Among 10 crystals that contain oxygen, the aim is a band gap of 1.3 eV within 0.2 eV. Candidates are calculated one after another with r2SCAN+D3(BJ) in VASP. Before these calculations, all structures had been relaxed with PBEsol. The mean atomic mass, already known, is listed for each candidate below.

```
candidate     structure  mean atomic mass (u)
SiO2             P6_222                  20.0
Mg2Zn3O5           Imm2                  32.5
SiO2             P6_422                  20.0
InSnBrO3           Pmmm                  60.2
SrCaO2             Pnma                  39.9
Li4Mg2SiGeO8         Pm                  19.1
HgSiH2O4             Pm                  36.8
SnSiO4             Cmmm                  35.1
SiSnC2O8           Imm2                  24.9
SiGeSb2O             Cc                  72.0
```

Guiding the choice is a trend seen in earlier results for crystals that contain oxygen: a higher mean atomic mass mostly goes with a smaller band gap.

A first calculation, for Li4Mg2SiGeO8, yields a band gap of 5.0 eV.

With the value above the target, HgSiH2O4 is tried next for its higher mean atomic mass of 36.8 u. The result is 1.3 eV.

That is close enough to 1.3 eV, so the search stops after two runs.